We searched among 13 crystals of space group R3 for one with a formation energy of -2.93 eV/atom, within 0.10 eV/atom, calculating the formation energy with PBEsol in VASP 6.6.1 for one candidate at a time.

The table below lists the volume per atom of each candidate, as known from earlier calculations.

```
candidate      volume per atom (Å³)
Ru4Ge3C                        13.4
NbV2MoS6                       16.0
MgTiIn2S6                      20.3
Sc3SbO6                        12.3
Al5GaN6                        10.6
TiV2RuO6                        9.9
Sc3AlO6                        10.7
GaAu4Sb                        19.0
K2Li2Ta3NbO12                  12.3
KLiNb2O6                       12.4
Co8Si7Ge                       10.7
AlGa2InSe6                     22.1
Lu3Al4InO12                    10.1
```

Since earlier results for crystals of space group R3 show that a higher formation energy is mostly found where the volume per atom is larger, the search was directed accordingly.

1. The initial calculation, for KLiNb2O6, gives -2.61 eV/atom.
2. The value exceeds the target, and we therefore selected Sc3AlO6, whose volume per atom of 10.7 Å³ is smaller. Its calculation gives -3.47 eV/atom.
3. This is below the target, so we turned to a crystal with a larger volume per atom, namely Sc3SbO6 (12.3 Å³), which gives -2.99 eV/atom.

For Sc3SbO6, we obtain -2.99 eV/atom, which meets the target, so no further candidates were calculated beyond the three runs already made.